Question: which biaxial strain in the (111) plane brings the volume per atom of Be4Se3S (P-43m) to 16.100 Å³, within 0.040 Å³? We use PBE calculations in VASP 6.6.1 to find out. You can run the calculation at -3, -2, -1 and 0 %, but at no other setting.

We start at 0 %. The result is 16.633 Å³. With -2 % we get 16.101 Å³. We chose this setting because the last value was too high and stretching a crystal usually gives it more volume. This is close enough to 16.100 Å³. We stop after two runs.